# LiNbO3 (R3c): finding the pressure that gives a chosen heat capacity at 300 K

The task is to find the pressure that gives LiNbO3 (R3c) a heat capacity at 300 K of 18.9 J/(K·mol of atoms), to within 0.1 J/(K·mol of atoms). The heat capacity at 300 K is calculated with PBEsol in VASP. Runs are possible at 0, 4, 8 and 16 GPa and at no other setting.

Starting at 0 GPa, we obtain 19.3 J/(K·mol of atoms). With the first run at the edge of the range and its value too high, one side of the range is closed. The next run is at 8 GPa. Its value is 18.5 J/(K·mol of atoms). By a linear estimate, the target lies at about 4.0 GPa. The closest setting we can use is 4 GPa, which gives 18.9 J/(K·mol of atoms). This value is close enough to the target of 18.9 J/(K·mol of atoms). No further run is needed.